This study searches for the biaxial strain in the (001) plane that brings the density of Ca3Hf3Cd2C2 (P-4m2) to 7.00 g/cm³, to within 0.03 g/cm³, using PBEsol calculations in GPAW. Only the settings -3, -1.5, 0, +1.5 and +3 % were available for the runs.

We start at +1.5 %, where the calculation yields 7.13 g/cm³. At this point the result is too high. It is known that stretching a crystal usually lowers its density. This points the search toward +3 %, where the value is 6.99 g/cm³. The result lies within the tolerance, and the search is complete after two runs.